At which pressure does the band gap of CsPt2Se3 (R-3m) come to 1.07 eV, within 0.01 eV? This is determined below with rSCAN in VASP. The crystal structures had previously been relaxed with PBE. The settings considered here are restricted to 0, 2, 4 and 6 GPa.

An initial run is made at 0 GPa and results in 1.18 eV. Since the result at the outermost setting already exceeded the target, only settings on one side were left. The calculation was then repeated with 2 GPa, which gave 1.11 eV. From a straight line through the two most recent results, the target is expected at about 3.1 GPa. The run is made at 4 GPa, the nearest available setting, and gives 1.04 eV. Between the neighbouring settings 2 GPa and 4 GPa, the computed values pass the target of 1.07 eV, but neither is within the tolerance. The smallest deviation is found for 4 GPa, at 1.04 eV. Interpolating linearly between the two gives an estimate of about 3.1 GPa for the target.

The following table gathers every run reported here, in order of execution.

```
pressure (GPa)	band gap (eV)
0	1.18
2	1.11
4	1.04
```